**Formation energy among crystals of space group P-4m2 that contain rhodium**

Among 8 crystals of space group P-4m2 that contain rhodium, one with a formation energy of -0.338 eV/atom, within 0.010 eV/atom, was sought. Candidates were calculated one after another with PBEsol, using VASP 6.6.1. Below, each candidate is listed with its volume per atom, taken from earlier calculations.

```
candidate,volume per atom (Å³)
CeIn3Ag2Rh,21.9
CeZn2In3Rh,20.9
TiCo3Rh3Mo,12.5
La2CuRhSb4,24.3
CeIn3Cd2Rh,22.6
Al2Co2CuRh,14.9
CeIn3Hg2Rh,22.8
Mn2Au3Rh3,14.7
```

Among crystals of space group P-4m2 that contain rhodium, a larger volume per atom had mostly gone with a lower formation energy in earlier results. The choice was guided by this.

1. First, La2CuRhSb4 was taken, giving a formation energy of -0.782 eV/atom.
2. Since the value fell short of the target, the next candidate was Al2Co2CuRh, with a smaller volume per atom of 14.9 Å³. Its result was 0.109 eV/atom.
3. The straight line through the last two points reached the target at a volume per atom near 19.6 Å³. The next candidate was therefore CeZn2In3Rh, whose volume per atom is 20.9 Å³. It gave -0.336 eV/atom.

The crystal therefore met the requirement, and the search stopped here.